The share of Si replaced by Ge at which the maximum atomic spin moment of MnSi (P2_13) reaches 2.583 μB, within 0.030 μB, was sought by calculations at the r2SCAN level with the unnamed plane-wave code. For this search, computations are limited to the settings 0, 25, 50, 75 and 100 %.

Initially, 25 % was used, and 2.335 μB was obtained. With the value below the target and only one run available, a second point was required. At 0 %, 2.253 μB was obtained. Since the change moved the result away from the target, the setting was taken to the other side, to 50 %. It yielded 2.431 μB. According to a straight line through the last two runs, the target lies at about 93 %. The closest setting available, 100 %, gave 2.860 μB. A straight line through the last two runs reaches the target at about 68 %. The nearest available setting, 75 %, was used next and gave 2.594 μB. The target of 2.583 μB is thus met within the tolerance, and the search is ended after five runs.

In the table below, each run described above is given in the order of execution.

```
share replaced (%)  max. spin moment of an atom (μB)
25                                             2.335
0                                              2.253
50                                             2.431
100                                            2.860
75                                             2.594
```